# Among crystals of space group P3m1 that contain phosphorus: finding a crystal with a given lattice parameter a

Among 10 crystals of space group P3m1 that contain phosphorus, we looked for one with a lattice parameter a of 4.0511 Å, within 0.0100 Å. The lattice parameter a was calculated with SevenNet-l3i5+D3(BJ) in SevenNet 0.13.0, candidate by candidate.

The table below lists the known mean atomic mass of each candidate.

```
candidate  mean atomic mass (u)
Al3AsP2                   36.30
GaAlP2                    39.66
GaInP2                    61.62
Al4As3P                   45.46
AlIn2P3                   58.26
Al3P2N                    26.15
AlIn3P4                   61.92
SiPbP2                    74.31
Zn2PBr                    60.41
Zn2PCl                    49.30
```

We relied on a trend seen in crystals of space group P3m1 that contain phosphorus. Where the mean atomic mass was higher, the lattice parameter a was mostly larger too. The next candidate was picked on that basis.

A first calculation on GaAlP2 gave a lattice parameter a of 3.8432 Å. The value fell short, so we moved to a higher mean atomic mass. AlIn2P3, at 58.26 u, gave 4.0459 Å. This was the crystal we were looking for. The search stopped.